Locating a target shear modulus among crystals that contain indium

The search concerns 11 crystals that contain indium, of which one with a shear modulus of 11.83 GPa (within 2.00 GPa) is wanted. Each shear modulus is calculated separately with SevenNet-l3i5 in SevenNet. Earlier calculations give the following values of the mean nearest-neighbour distance for the candidates.

```
candidate            mean nearest-neighbour distance (Å)
AlIn5As4N2 (Pmm2)                                 2.3045
Li2LuInO4 (I-4m2)                                 2.1967
AlInMo6 (Pm-3)                                    2.5328
GaInBiAs (P3m1)                                   2.7070
Sc3InSi4O14 (C2)                                  1.7263
AlGa3In2Sb3As3 (P1)                               2.5920
Ga4In2Sb3As2P (Pm)                                2.5570
La2ScInO6 (C2/m)                                  2.1658
ScInSiGeO7 (C2)                                   1.7737
AlGaIn3N5 (Cm)                                    2.0090
Al2Ga3InN6 (Pm)                                   1.9409
```

Among crystals that contain indium, a lower shear modulus is mostly seen where the mean nearest-neighbour distance is larger, according to earlier results. This guides the selection. A shear modulus of 20.82 GPa is obtained for the first candidate, AlGa3In2Sb3As3. The value lies above the target. The next candidate, GaInBiAs, has a larger mean nearest-neighbour distance (2.7070 Å) and yields 11.96 GPa. The target is met by this crystal, so no further candidates are examined.